Among 14 crystals that contain aluminium, which one has a band gap of 3.4 eV, within 0.1 eV? I find out with HSE06 calculations in VASP, one crystal at a time. For the structures themselves I relied on a prior relaxation with PBE.

Below is the mean atomic mass of all candidates, known before the search.

| candidate | structure | mean atomic mass (u) |
|---|---|---|
| AlN | P6_3/mmc | 20.5 |
| Al6AsP5 | P3m1 | 32.6 |
| ScAlAg2O4 | P-3m1 | 44.0 |
| Sc3AlGa4S12 | R3 | 41.3 |
| Al6Sb3AsP2 | Cm | 55.3 |
| AlCo4CuSe8 | F-43m | 68.4 |
| AlIn3As2P2 | Pm | 72.9 |
| BaHfAl2O6 | P4/mmm | 46.6 |
| ScAl2GaB2N6 | Cm | 22.9 |
| Al3PN2 | Cmc2_1 | 23.3 |
| LaAl2GaO6 | R3 | 35.9 |
| Al4InSb5 | Imm2 | 83.2 |
| AlGaInN3 | P3m1 | 42.3 |
| AlAs | R-3m | 51.0 |

In earlier results for crystals that contain aluminium, the mean atomic mass and the band gap mostly move in opposite directions: a higher mean atomic mass usually means a smaller band gap. I let this guide the search.

Starting with AlIn3As2P2, I find 1.0 eV. The result is below the target. I therefore choose AlGaInN3, with a lower mean atomic mass of 42.3 u, and get 1.8 eV. I need a higher value, so I go to a crystal with a lower mean atomic mass. For AlN, with 20.5 u, I get 4.6 eV. By a straight line through the two latest results, the target should lie at a mean atomic mass near 29.8 u. The remaining crystal closest to this is Al6AsP5 (32.6 u). Its result is 2.3 eV. A straight line through the last two results puts the target at a mean atomic mass of about 26.8 u. Of the candidates left, Al3PN2 comes nearest (23.3 u), and it gives 3.5 eV. It matches the target of 3.4 eV within the tolerance, so this is the crystal I was looking for.